### Search over thickness of a film with (001) faces for a chosen band gap of AlAs (Pa-3)

For AlAs (Pa-3), the thickness of a film with (001) faces that gives a band gap of 1.02 eV, within 0.04 eV, is sought with PBEsol calculations in VASP 6.6.1. The search is limited to runs at 3.5, 7, 10.4 and 13.9 Å.

Run one: 10.4 Å, with 1.18 eV. The value exceeds the target, and the right direction is not yet clear. At 13.9 Å, the result is 1.01 eV. This is within tolerance of the target, 1.02 eV, and the search ends after two runs.